### Screening crystals of space group P4/mmm that contain iodine for a given elastic constant C11

An elastic constant C11 of 38.5 GPa, within 0.6 GPa, is sought among 8 crystals of space group P4/mmm that contain iodine. Candidates are calculated one after another with PET-MAD-S 1.6 in UPET. The formation energy of every candidate is known from earlier calculations. It is listed in the following table.

```
candidate	formation energy (eV/atom)
NaInICl	-1.207
Cs2IBr	-2.016
Rb5ICl4	-2.043
Cs2GeSnI6	-1.132
K2CaIN	-0.743
Rb2AgSbI6	-1.023
K5ICl4	-2.034
Cs5ICl4	-2.091
```

The search was guided by earlier results for crystals of space group P4/mmm that contain iodine. In these, the elastic constant C11 is mostly higher where the formation energy is higher.

1. The search begins with Rb2AgSbI6, which gives 40.7 GPa.
2. This exceeds the target. NaInICl is chosen next, since its formation energy of −1.207 eV/atom is lower. The result is 24.0 GPa.
3. A linear estimate from the last two results gives a formation energy of about −1.047 eV/atom. The closest remaining crystal is Cs2GeSnI6, at −1.132 eV/atom. Its result is 38.1 GPa.

The crystal meets the condition. The search took three runs.